Target: an elastic constant C33 of 174.48 GPa, tolerance 10.00 GPa, among 11 crystals of three elements. The calculations use MACE-MPA-0 in MACE and treat one candidate at a time.

Earlier calculations give the mean nearest-neighbour distance of each candidate:

```
candidate          mean nearest-neighbour distance (Å)
TiPbN2 (R-3m)                                    2.271
ZnSiN2 (R3m)                                     1.792
Ti2ZnPd (P4/mmm)                                 2.734
LiInS (P4/mmm)                                   2.571
Fe2Co3Ni3 (P-4m2)                                2.505
Ga2AsP (R3m)                                     2.408
Ga5Sb4As (I-4)                                   2.596
CoNi3Pd4 (R3m)                                   2.579
VWC2 (P-4m2)                                     1.956
Ag5Pd4Sn3 (P3m1)                                 2.802
Zr2MoN3 (I4/mmm)                                 2.225
```

Earlier results on crystals of three elements guide the selection. Where the mean nearest-neighbour distance is larger, the elastic constant C33 is mostly lower.

The search begins with Ga5Sb4As, whose elastic constant C33 is 69.88 GPa. Since the value is too low, we choose TiPbN2, whose mean nearest-neighbour distance is smaller at 2.271 Å. Its result is 173.32 GPa. The result matches the target of 174.48 GPa within the tolerance. This is the crystal the search looks for.